Among 10 crystals of four elements, a crystal with a shear modulus of 25.9 GPa (tolerance 3.0 GPa) is sought. Each candidate is calculated separately with PET-OMat-S in UPET. The volume per atom of each candidate, known from earlier calculations, is listed below.

| candidate | structure | volume per atom (Å³) |
|---|---|---|
| TiCrPb2O6 | P4/mmm | 12.230 |
| CaLiZr2Pt12 | I4/mmm | 16.252 |
| GeSnPbC | P-4m2 | 24.114 |
| Sc2AlIn3N6 | P2/m | 11.805 |
| Co2NiPd2Si10 | Immm | 14.137 |
| MgCo6Si2Ge4 | P-6m2 | 12.770 |
| Mn2CoCuSb2 | R3m | 17.637 |
| AlIn6Sb2As5 | Cm | 30.500 |
| Al3NiAgIr | P4mm | 14.122 |
| Sc2AlIn2N5 | C2/m | 11.561 |

In earlier results for crystals of four elements, crystals with a larger volume per atom mostly had a lower shear modulus, and this is used to direct the search.

The search begins with MgCo6Si2Ge4, which gives 84.1 GPa. To lower the result, GeSnPbC is chosen, whose volume per atom is larger (24.114 Å³). Its value is 24.9 GPa. This crystal meets the criterion, which concludes the search.